# The biaxial strain in the (11-20) plane at which BP (wurtzite) reaches a target bulk modulus

To find the biaxial strain in the (11-20) plane for which the bulk modulus of BP (wurtzite) is 212.2 GPa (within 2.0 GPa), I ran a series of PBEsol calculations in Quantum ESPRESSO 7.5. Only -3.6, -2.4, -1.2 and 0 % can be used as settings.

I started at 0 %, which gives 169.9 GPa. The value from the first run, taken at an end of the range, was too low. The settings left to try all lie on the same side of it. Of these, −2.4 % is next, with a result of 198.7 GPa. A linear estimate from the last two points gives about −3.5 %, so I chose the nearest available setting, −3.6 %. This yields 213.2 GPa. This falls within the tolerance, which ends the search after three runs.